# Progress report: searching crystals that contain zinc for a given formation energy

This search covers 11 crystals that contain zinc. The target is a formation energy of -2.01 eV/atom, with a tolerance of 0.08 eV/atom, and I calculate the candidates singly with PBEsol in Quantum ESPRESSO 7.5.

For every candidate I already have the mean atomic mass, given in this table.

```
candidate           mean atomic mass (u)
ZnNi2Cu (Heusler)                     62
LiMgMn3ZnO8 (R3m)                     28
Zn2Al3 (P-3m1)                        42
MgZn2CoF8 (P-1)                       30
TiZn3 (Cu3Au type)                    61
Zn2GeO4 (spinel)                      38
CaZnAsI (Pmm2)                        77
LiZn3SbO6 (R-3c)                      38
Mg3Zn2O5 (I4/mmm)                     28
MgZnSiS4 (Imma)                       35
Mg2ZnHgTe3S (Pmm2)                    91
```

I used a trend from earlier results for crystals that contain zinc. Those with a higher mean atomic mass mostly also have a higher formation energy.

The first calculation, for Zn2GeO4, gives -1.57 eV/atom. Since the result is too high, I moved to LiMgMn3ZnO8, whose mean atomic mass is lower at 28 u. The result is -1.97 eV/atom. This is the crystal I was looking for, so the search ends after two runs.